**Minimum direct gap of crystals with the zinc-blende structure and selection of a candidate**

For 11 crystals with the zinc-blende structure, the task is to find one whose minimum direct gap equals 5.732 eV within 0.200 eV, by calculating the minimum direct gap of single candidates in GPAW with TASK. All structures were relaxed beforehand with PBE, and these geometries were kept for the present calculations.

The mean atomic mass of each candidate is already known and is listed below.

```
candidate  mean atomic mass (u)
ZnSe                       72.2
InAs                       94.9
AlN                        20.5
CaS                        36.1
AlSb                       74.4
GaSb                       95.7
AlP                        29.0
SnC                        65.4
TiC                        29.9
AlAs                       51.0
BP                         20.9
```

Earlier results for crystals with the zinc-blende structure show that those with a higher mean atomic mass mostly have a smaller minimum direct gap. This is used to guide the choice of candidates. Starting with ZnSe, a value of 2.696 eV was obtained. Being below the target, the result points to a lower mean atomic mass. For AlP (mean atomic mass 29.0 u), the calculation gave 4.790 eV. To bring the value up, the next pick had a lower mean atomic mass. It was AlN, whose mean atomic mass was 20.5 u, and the result was 5.580 eV. The value falls within the tolerance, so the search was stopped at this crystal.